At what biaxial strain in the (0001) plane does V2Se3S (P3m1) have a strain normal to the plane of -1.07 %, to within 0.10 %? I find out with calculations in VASP 6.6.1, using PBE+D3(BJ). Calculations can be done at -2, -1, +1 and +2 % and at no other settings.

A first calculation at -1 % yields 0.65 %. So far the result is too high. It is known that a crystal that is stretched in a plane usually gets thinner across it. This points me to +1 %, and that run gives -0.59 %. A straight line through the last two runs reaches the target at about +1.8 %. The nearest setting available is +2 %, which gives -1.07 %. This is within the tolerance, so I stop here.